The question is which biaxial strain in the (100) plane gives KHf2BiO6 (Amm2) a strain normal to the plane of -0.47 %, within 0.09 %. Runs at several settings with PET-OMat-S in UPET 0.3.1 answer it. For reference, the available settings are -1.5, -0.75, +0.75 and +1.5 %, and no others.

We begin at +1.5 %, which gives -0.86 %. It is known that a crystal that is stretched in a plane usually gets thinner across it. With the current value too low, the next setting to try is +0.75 %, which yields -0.44 %. With this, the target of -0.47 % is reached within the tolerance, and no further runs are needed.